Among 13 crystals of space group Pmm2, one with a mean nearest-neighbour distance of 2.73 Å, within 0.03 Å, was sought. Each candidate was calculated in turn with r2SCAN in VASP 6.6.1.

The table below gives the known mean atomic mass of each candidate.

| candidate | mean atomic mass (u) |
|---|---|
| KLuZr2O6 | 49.25 |
| Hf3TiN4 | 79.92 |
| MgCdTeSe | 85.82 |
| ZnCdSeS | 72.21 |
| KGaSO | 39.22 |
| InAg5Sn2 | 111.45 |
| RuPbBi2O6 | 82.22 |
| AlGaIn2Sb4 | 101.67 |
| NaAlTeS | 52.41 |
| TaWMo2As4 | 107.05 |
| In3BAs2P2 | 70.88 |
| Ag3Sb | 111.34 |
| Al5InAs6 | 58.27 |

Earlier results for crystals of space group Pmm2 showed that those with a higher mean atomic mass mostly had a larger mean nearest-neighbour distance. This guided the choice of candidates.

The first candidate was RuPbBi2O6, with a mean nearest-neighbour distance of 2.07 Å. To raise the value, a higher mean atomic mass was needed. InAg5Sn2, with a mean atomic mass of 111.45 u, came next and gave 2.95 Å. A linear estimate from the last two results placed the target near a mean atomic mass of 104.14 u. The closest remaining candidate was AlGaIn2Sb4, at 101.67 u, which gave 2.72 Å. The search ended here, since this crystal was the one being looked for.